Which of the 12 crystals that contain nickel reaches a Debye temperature of 477.6 K, within 20.0 K? We answer this by calculating candidates one at a time with MACE-MPA-0 in MACE 0.3.16.

For each candidate we already know the mean atomic mass, as shown below.

```
candidate	structure	mean atomic mass (u)
Mn2Fe3Ni5	P2/m	57.09
CaNiO2	R-3m	32.69
VCoNiSi6	I4mm	37.45
Fe2CoNi	Pmmm	57.33
Ni2As	P-62m	64.10
InNi2AuSb	P3m1	110.19
Fe3CoNi8	Pmmm	58.00
CoNiB2	P4/mmm	34.81
FeNi2Re	Pmmm	89.86
FeNiB	Ima2	41.78
CoNiPtRu	P4mm	103.44
CoNiPd	P-6m2	74.68
```

Within crystals that contain nickel, earlier results link a higher mean atomic mass to a lower Debye temperature in most cases. This relation shapes the choice of candidates.

We started with CoNiPtRu, which gives 404.2 K. Since the value is too low, we picked FeNi2Re, which has a lower mean atomic mass of 89.86 u. The result is 424.8 K. The last two results define a straight line that reaches the target at a mean atomic mass of about 55.05 u. Among those left, Mn2Fe3Ni5 is closest (57.09 u), and its result is 465.5 K. With this value inside the tolerance, the search is complete and this crystal is the answer.